The aim is to determine the pressure at which the maximum zone-centre phonon frequency without LO shift of RbBr (rock salt) reaches 130.42 cm⁻¹ to within 2.00 cm⁻¹. The question is addressed through calculations with PBEsol in Quantum ESPRESSO. Runs were possible at 0, 1.5, 3 and 4.5 GPa only, and the discussion below is confined to these settings.

Beginning at 0 GPa, the first run returns 85.43 cm⁻¹. The value obtained at the extreme setting used first is too low. This leaves only the settings on one side to be examined, beginning with 1.5 GPa, for which the calculation gives 104.49 cm⁻¹. A linear estimate based on the last two runs places the target near 3.5 GPa. The closest setting that can be used is 3 GPa, and there the result is 118.80 cm⁻¹. From the last two runs, a linear estimate gives about 4.2 GPa. Of the available settings, 4.5 GPa lies closest, and it yields 130.35 cm⁻¹. This lies within the tolerance, and the search therefore ends after four runs.